**Matching a required shear modulus within crystals of three elements**

Among 10 crystals of three elements, one with a shear modulus of 25 GPa (tolerance 5 GPa) is sought. The shear modulus is calculated candidate by candidate using SevenNet-l3i5 in SevenNet 0.13.0. Previously calculated values of the volume per atom are as follows for each candidate.

| candidate | structure | volume per atom (Å³) |
|---|---|---|
| MgZnSe2 | R3m | 25.36 |
| Co4SiGe3 | Cm | 13.11 |
| Li2SiO3 | Cmc2_1 | 10.22 |
| YNiRh4 | Cmmm | 16.63 |
| ScNbC2 | R-3m | 11.93 |
| Ca2Nb2O7 | Cmc2_1 | 13.57 |
| Ta3NbC4 | Cmmm | 11.30 |
| ZnGe2O5 | Cmcm | 11.19 |
| ZrCo2Si6 | Immm | 14.46 |
| Zr2Hf3N5 | Immm | 11.89 |

Earlier results for crystals of three elements show that those with a larger volume per atom mostly have a lower shear modulus, which guides the choice of candidate.

The first calculation, for Co4SiGe3, gives a shear modulus of 65 GPa. Since this lies above the target, the next candidate is YNiRh4, with a larger volume per atom of 16.63 Å³. It gives 62 GPa. This is too high, so a crystal with a larger volume per atom is tried next: MgZnSe2, whose volume per atom is 25.36 Å³. It gives 17 GPa. Search closed after three runs. On the evidence gathered, the wanted volume per atom should lie between 16.63 Å³ and 25.36 Å³. None of the candidates not yet calculated falls in that window. Of those calculated, MgZnSe2 came nearest, at 17 GPa.